Among 14 crystals that contain manganese, we search for one with a formation energy of −1.8523 eV/atom within 0.0600 eV/atom, calculating each candidate separately with PBEsol in VASP. For each candidate, the mean nearest-neighbour distance was already available from earlier calculations:

| candidate | mean nearest-neighbour distance (Å) |
|---|---|
| LuMn2AlAs (I4mm) | 2.51 |
| Mn3SeO6 (R3) | 1.91 |
| CaMnFeP2 (I-4m2) | 2.36 |
| MnNi9PdPt (P4mm) | 2.50 |
| MnGa2SiO6 (P-6m2) | 1.85 |
| MnZn3 (P4/mmm) | 2.62 |
| MnSn2O4 (I4/mmm) | 2.05 |
| MnFeCo2Pt4 (Pmm2) | 2.58 |
| MnZn2 (P4/mmm) | 2.51 |
| MnAlFePt (F-43m) | 2.54 |
| MnCo3 (R-3m) | 2.41 |
| MnFe2PtB2 (Cmm2) | 2.17 |
| Mn2NiCuBi2 (P-4m2) | 2.61 |
| Mn2CuSe2S (P3m1) | 2.49 |

Earlier results for crystals that contain manganese show that those with a larger mean nearest-neighbour distance mostly have a higher formation energy. This was used to guide the choice of the next candidate.

We start with MnNi9PdPt, which gives a formation energy of −0.0351 eV/atom.

This is too high, so a crystal with a smaller mean nearest-neighbour distance is next: MnGa2SiO6, whose mean nearest-neighbour distance is 1.85 Å. It gives −1.8299 eV/atom.

This is within the tolerance, and the search ended after two runs with this crystal.